Among 13 crystals that contain hydrogen, a crystal with a band gap of 1.2 eV, to within 0.1 eV, was sought. Candidates were calculated one after another with HSE06, using VASP 6.6.1. The calculations used structures that had previously been relaxed with PBE+D3(BJ). The mean atomic mass of each candidate was already known and is listed in the following table.

| candidate | structure | mean atomic mass (u) |
|---|---|---|
| MgCdH4O4 | C2/m | 20.47 |
| CdH2O2 | P3m1 | 29.28 |
| KCuH2O2 | C2 | 22.78 |
| CuHClF | R3m | 29.75 |
| ZrP2H2O6 | P-3m1 | 22.83 |
| MgH2O2 | P-3m1 | 11.66 |
| CdH2O2 | P-3m1 | 29.28 |
| AuBiH4O4 | P2/m | 47.40 |
| NaLiH8C6N6O8 | P1 | 10.74 |
| AuHO | Aem2 | 71.33 |
| NaBH4O4 | P2_1/c | 10.18 |
| ZrSb2H2O6 | P-3m1 | 39.34 |
| NaH4C3N3O4 | P-1 | 11.27 |

Earlier results for crystals that contain hydrogen showed that those with a higher mean atomic mass mostly had a smaller band gap, and this guided the choice of candidates.

Starting with NaLiH8C6N6O8, the calculation gave 6.0 eV.

As the value exceeded the target, the next candidate was AuBiH4O4, whose mean atomic mass was higher at 47.40 u. The result was 3.3 eV.

Being too high, the result led to the choice of AuHO, a crystal with a higher mean atomic mass of 71.33 u, which yielded 1.2 eV.

The value agreed with the target of 1.2 eV, so this crystal was taken as the one sought.